At which biaxial strain in its plane does the ionisation energy of ZnO (single layer) come to 4.62 eV, within 0.02 eV? Calculations with PBEsol in GPAW answer this. The accessible settings are limited to 0, +0.75, +1.5 and +3 %.

The first run, at 0 %, gives 4.20 eV. The first run used an end setting of the range and the result was too low. Only settings on one side remain. The next run uses +1.5 %, which gives 4.42 eV.

Drawing a straight line through the last two points puts the target near +2.86 %. The run at +3 %, the closest available setting, gives 4.61 eV. The target of 4.62 eV is met within tolerance, and the search stops here.